Here the strain along [100] under uniaxial stress is varied until the mean nearest-neighbour distance of NbAl2Ni (I-4m2) comes to 2.6961 Å, allowing 0.0008 Å either way. Each run is a PBE calculation in SIESTA 5.4.2. Only the following settings can be run: -1, 0, +1 and +2 %.

I started at 0 %, which gives 2.6938 Å. The value so far is too low. Since stretching a crystal usually moves its atoms apart, the next setting to try is +2 %, which gives 2.7011 Å. From a straight line through the two most recent results, the target should be at about +0.6 %. The run at +1 %, as close as possible to that, gives 2.6976 Å. No setting hits the target. The target of 2.6961 Å lies between the results for 0 % and +1 %, which are neighbouring settings, but neither result is within tolerance. The closest is +1 %, with 2.6976 Å. A straight line between the two results reaches the target at about +0.6 %.